### Finding a crystal with a chosen elastic constant C11 among crystals with the rock-salt structure

Which of 14 crystals with the rock-salt structure has an elastic constant C11 of 235.5 GPa, within 20.0 GPa? To answer this, candidates are calculated one after another with SevenNet-l3i5 in SevenNet 0.13.0.

The volume per atom of each candidate is known from earlier calculations and is listed in the table below.

| candidate | volume per atom (Å³) |
|---|---|
| HfN | 11.675 |
| GaP | 16.608 |
| NbC | 11.432 |
| NaCl | 23.042 |
| YSb | 29.989 |
| InS | 22.548 |
| ZnSe | 19.412 |
| ThSe | 26.283 |
| YAs | 24.876 |
| YP | 22.877 |
| TiN | 9.602 |
| GdBi | 32.885 |
| YN | 14.895 |
| ZrSi | 19.890 |

The next candidate was chosen using a trend from earlier results for crystals with the rock-salt structure: a larger volume per atom mostly goes with a lower elastic constant C11. The first calculation, for GdBi, gives 113.5 GPa. This is too low, so a crystal with a smaller volume per atom is next: ThSe, whose volume per atom is 26.283 Å³. It gives 225.0 GPa. The search stopped here, since this crystal gives the required value within the tolerance.